Let us find the pressure at which Al2PN (P-6m2) reaches a mean nearest-neighbour distance of 2.0942 Å, to within 0.0008 Å. We try settings one at a time, calculating each with VASP 6.6.1 at the LDA level. Only the settings 0, 2, 4 and 6 GPa are open to us, so we work with these.

As a starting point we take 0 GPa, which gives 2.0991 Å. The value so far is too high. Since pressure usually brings the atoms closer together, the next setting should be 4 GPa. It gives 2.0892 Å.

The last two runs define a straight line that meets the target at around 2.0 GPa. At 2 GPa, the closest setting, we get 2.0941 Å. The result falls within the tolerance, so the search is finished after three runs.